# Screening crystals of space group Pmc2_1 for a target shear modulus

Which of 10 crystals of space group Pmc2_1 has a shear modulus of 86.26 GPa, to within 3.00 GPa? To answer this, candidates are calculated one after another with PET-MAD-S 1.6, using UPET.

Earlier calculations provide the volume per atom for every candidate, as set out in the following table.

```
candidate  volume per atom (Å³)
TiMoSi2                    14.2
GaAlP2                     20.4
Ga2PN                      15.4
SrTaNO2                    13.3
Th2SiGe                    24.2
Al4RuOs                    13.9
In2PN                      20.1
TiPdSi2                    14.7
HfTiB2                     11.8
Al2PN                      14.8
```

Within crystals of space group Pmc2_1, earlier results suggest that the shear modulus is mostly lower where the volume per atom is larger. The candidates are chosen with this in mind.

The first candidate is Th2SiGe, whose shear modulus comes out as 46.29 GPa. The last result is too low, so a crystal with a smaller volume per atom was taken next: GaAlP2, with a volume per atom of 20.4 Å³. It gave 48.54 GPa. Because the result is too low, a candidate with a smaller volume per atom followed, namely Ga2PN with 15.4 Å³. The calculated value is 69.26 GPa. As the value is too low, the search moved to a smaller volume per atom, taking SrTaNO2 (13.3 Å³). The outcome was 85.67 GPa. This identifies the crystal sought, and no further candidates need to be examined.